Let's find the biaxial strain in the (001) plane at which the minimum direct gap of Ba2TiSnO6 (P4/mmm) hits 2.346 eV, within 0.040 eV. We use FLEUR with PBE for each run. The list of possible settings is short: 0, +1.5, +3 and +4.5 %. Nothing outside that list can be run.

First we try 0 %. The result is 2.583 eV. Starting at the edge of the available settings gave a value above what we want. Nothing lies past that edge, so the search can only continue inward, with +1.5 %. That run gives 2.408 eV. We keep going in the same direction, to +4.5 %, since the last step didn't reach the target. The result is 2.051 eV. We know the answer lies somewhere between +1.5 % and +4.5 %. So we pick +3 % in that range and get 2.231 eV. The settings +1.5 % and +3 % are next to each other, and the target of 2.346 eV falls between their results. Neither is close enough. The better of the two is +1.5 %, giving 2.408 eV. If we join the two results with a straight line, it reaches the target at about +2.0 %.